Here the goal is a lattice parameter b of 3.3417 Å for NiSi (Pnma), to within 0.0010 Å, by adjusting the pressure. I did the calculations with PBEsol in VASP. I can only run the calculations at 0, 2.5, 5 and 10 GPa, so the answer has to come from one of those settings.

At 2.5 GPa the first calculation gives 3.3454 Å. The current value is too high. I went to 10 GPa because pressure usually shortens the lattice parameters, and that run returned 3.3304 Å. A linear estimate from the last two runs gives roughly 4.4 GPa, so the next run was at 5 GPa, the closest I can do, with 3.3396 Å. Neither 2.5 GPa nor 5 GPa is within the tolerance, although 3.3417 Å lies between their results and there is no setting in between. 5 GPa is the closest, giving 3.3396 Å. Linear interpolation gives about 4.1 GPa for the target.